Screening crystals that contain cadmium for a chosen volume per atom

We now ask which of 10 crystals that contain cadmium has a volume per atom of 25.8 Å³, within 0.6 Å³, calculating the volume per atom for one candidate at a time with MACE-MPA-0+D3(BJ) in MACE 0.3.16.

We already know the mean atomic mass of all the candidates, and it is given in the following table.

\begin{tabular}{lrr}
\hline
candidate & structure & mean atomic mass (u) \\
\hline
CdS & NiAs type & 72.2 \\
CdHg4S5 & I-4m2 & 107.5 \\
Mg4CdTe4S & Imm2 & 75.2 \\
Zn4CdTeSe4 & Imm2 & 81.7 \\
AlInCdO4 & R3m & 45.5 \\
MgZn4Cd3O8 & P3m1 & 46.9 \\
CdS & P6\_3mc & 72.2 \\
MgZn4CdO6 & Cm & 41.2 \\
CdCl2 & Ibam & 61.1 \\
Mg2ZnCdS4 & C2/m & 44.3 \\
\hline
\end{tabular}

For crystals that contain cadmium, earlier results suggest that the mean atomic mass and the volume per atom tend to rise together: a higher mean atomic mass mostly comes with a larger volume per atom. This helps us choose among the candidates.

1. We start with Zn4CdTeSe4, whose volume per atom comes out as 25.0 Å³.
2. Since the value is too low, the search turns to a higher mean atomic mass, choosing CdHg4S5 (107.5 u). It gives 25.9 Å³.

The result lies close enough to the target of 25.8 Å³, and this crystal is therefore the one sought.